# Finding the biaxial strain in the (001) plane at which AlGa3In4N8 (P-4) has the desired volume per atom

To find the biaxial strain in the (001) plane at which AlGa3In4N8 (P-4) has a volume per atom of 13.635 Å³ (within 0.010 Å³), I ran MACE-MPA-0 calculations in MACE. Calculations can only be done at 0, +1, +2 and +3 %.

Starting at 0 %, the result is 13.539 Å³.

So far the value is too low. The next setting follows from the fact that stretching a crystal usually gives it more volume, which points to +2 %. Its result is 13.714 Å³.

From the last two runs, a linear estimate lands at about +1.1 %. At +1 %, the closest setting available, the result is 13.632 Å³.

That meets the target within the tolerance, and the search ends there.

Here are all the runs described above, in the order they were made:

| strain (%) | volume per atom (Å³) |
|---|---|
| 0 | 13.539 |
| 2 | 13.714 |
| 1 | 13.632 |